# The share of Mo replaced by Ag at which NbWMo (P3m1) reaches a given density of states near the Fermi level

Question: at which share of Mo replaced by Ag does the density of states near the Fermi level of NbWMo (P3m1) reach 0.64 states/eV per atom, within 0.01 states/eV per atom? Calculations with r2SCAN in GPAW 26.7.0 answer it. Runs can be made only at 0, 11.11, 16.67 and 25 %. Settings in between cannot be run.

Start at 0 %. Result: 0.49 states/eV per atom. The first run used a setting at one end of the range. Its result was too low. Only settings on one side remain. The next run uses 11.11 % and gives 0.61 states/eV per atom.

Go further in the same direction. At 16.67 %, the result is 0.64 states/eV per atom. The run at 16.67 % gives 0.64 states/eV per atom. This meets the target of 0.64 states/eV per atom. The search took three runs.

The following table gives each run in the order it was made.

```
share replaced (%)  DOS within 0.4 eV of the Fermi level (states/eV per atom)
0                                                                        0.49
11.11                                                                    0.61
16.67                                                                    0.64
```